Screening of films that contain gallium for a given minimum direct gap

We looked for a minimum direct gap of 2.032 eV, within 0.080 eV, among 12 films that contain gallium. One candidate at a time was calculated with PBEsol in VASP. Previous calculations give the mean nearest-neighbour distance of all candidates. They are summarised in the table that follows.

| candidate | crystal structure | film | mean nearest-neighbour distance (Å) |
|---|---|---|---|
| Ga5SbAs2P2(010) | Cm | 8.0 Å | 2.3869 |
| AlGa2N3(11-20) | P3m1 | 7.9 Å | 1.8709 |
| AlGa2P3(100) | Imm2 | 3.9 Å | 2.2850 |
| Ga2SiGeO7(010) | Cm | 8.2 Å | 1.7294 |
| AlGaIn3P5(010) | Imm2 | 6.0 Å | 2.4339 |
| GaInAs2(11-20) | P3m1 | 6.2 Å | 2.4883 |
| Sc3Ga2N5(001) | C2/m | 9.8 Å | 2.0231 |
| AlGa2Sb2P(11-20) | P3m1 | 8.4 Å | 2.4967 |
| Al3GaO6(100) | – | 12 Å, Ga at the surface | 1.7975 |
| GaInO3(100) | C2/m | 12.7 Å | 1.9078 |
| Al3Ga2Sb5(11-20) | R3m | 8.7 Å | 2.6523 |
| GaAs(10-10) | – | 10 Å, As at the surface | 2.4233 |

The search is guided by a trend seen in earlier results for films that contain gallium. In these, a larger mean nearest-neighbour distance is mostly accompanied by a smaller minimum direct gap.

1. We started with AlGa2Sb2P(11-20), which gave 1.077 eV.
2. The last result fell short of the target. We therefore moved to a smaller mean nearest-neighbour distance and calculated AlGa2P3(100) (2.2850 Å), obtaining 2.058 eV.

It is therefore the crystal that was looked for. The search required two runs.